r2SCAN calculations in the unnamed code, one candidate at a time, are used to find which of 12 crystals of space group P2/m has a mean nearest-neighbour distance of 2.8731 Å to within 0.0400 Å. The mean atomic mass is already known for every candidate:

```
candidate     mean atomic mass (u)
SiGeSn2O8                       39
CsRbBi2F8                       66
BaSrCd4Sb4                     116
TiTaMo2                        105
Ca3ZnCu2O6                      34
Ti3TaO8                         38
Li2YSbTe2Se2                    80
SiGe3                           61
ZrTa2C3                         82
TaNb3O8                         49
Fe3Co2Ni7                       58
Ca3CdCu2O6                      38
```

The choice of candidates follows a trend seen earlier for crystals of space group P2/m. Those with a higher mean atomic mass mostly have a larger mean nearest-neighbour distance.

First candidate: Fe3Co2Ni7, mean nearest-neighbour distance 2.4668 Å. Too low, so a crystal with a higher mean atomic mass is next: Li2YSbTe2Se2 (mean atomic mass 80 u). It gives 2.8857 Å. This crystal is the one that was looked for, and the search ends.